Which of 9 crystals with the half-Heusler structure reaches a formation energy of −1.0296 eV/atom? A deviation of up to 0.0300 eV/atom is accepted. The candidates are calculated one after the other, using optB88-vdW in SIESTA.

Input data: the mean nearest-neighbour distance of each candidate, from earlier calculations.

```
candidate  mean nearest-neighbour distance (Å)
ScRhSe                                  2.6533
ScRhS                                   2.5775
NaSrAs                                  3.1092
LuCdSn                                  2.9764
LuAuSn                                  2.8829
LuHgSn                                  2.9674
NaSrSb                                  3.2898
ScRhTe                                  2.7484
NaSrP                                   3.0415
```

Among crystals with the half-Heusler structure, a larger mean nearest-neighbour distance mostly goes with a higher formation energy. Earlier results show this. The search uses it as a guide.

The search starts with ScRhSe. The calculated formation energy is −1.0732 eV/atom. The value lies below the target. So the next candidate should have a larger mean nearest-neighbour distance. ScRhTe is chosen, at 2.7484 Å. Its result is −1.0444 eV/atom. This crystal is the one sought. The search ends after two runs.